The aim here is to find the share of Cd replaced by Zn for which Cd5SeS4 (Imm2) has a lattice parameter b of 19.4835 Å, within 0.0800 Å, using PBEsol calculations in VASP. Runs are limited to 0, 20, 60, 80 and 100 %, and no intermediate settings are available.

The first run, at 20 %, gives 20.5238 Å. As the result is too high and the direction of change is not yet known, a second calculation follows at 60 %. It yields 19.7207 Å. The last two results define a straight line that meets the target at about 72 %. At 80 %, the nearest setting available, the value is 19.4770 Å. This lies within the tolerance, and the search is complete after three runs in total.